Which of these 15 crystals that contain tin has a mean nearest-neighbour distance of 2.1453 Å, give or take 0.0400 Å? One candidate at a time, WC calculations in SIESTA 5.4.2 answer that. For all candidates, the mean atomic mass is known beforehand:

| candidate | mean atomic mass (u) |
|---|---|
| Si3Ge2SnC2 (Cm) | 46.53 |
| InAuSn2 (P-3m1) | 137.30 |
| Li13Sn5 (P-3m1) | 37.99 |
| Ge5Sn2Se7 (C2/m) | 82.38 |
| Mg2GeSnO6 (C2/m) | 33.59 |
| TiPtSn2Se8 (C2/m) | 92.68 |
| Na2Sn5Bi (I4/mmm) | 106.06 |
| GeSn (zinc blende) | 95.67 |
| Sr2HfSnO6 (I4/m) | 56.84 |
| SnO2 (P4_2/nmc) | 50.24 |
| SnGeSiC (R3m) | 57.86 |
| CoNi2Sn (F-43m) | 73.76 |
| Si3Sn (Pmma) | 50.74 |
| BaSn2PbO6 (P4/mmm) | 67.79 |
| Sn3Te2Se (I4/mmm) | 115.05 |

Earlier results for crystals that contain tin show that those with a higher mean atomic mass mostly have a larger mean nearest-neighbour distance, which helps guide the choice.

I began with BaSn2PbO6 and got a mean nearest-neighbour distance of 2.2315 Å.

With the last result too high, SnGeSiC follows (mean atomic mass 57.86 u, which is lower), and it gives 2.1081 Å.

Close enough: this is the crystal that was wanted.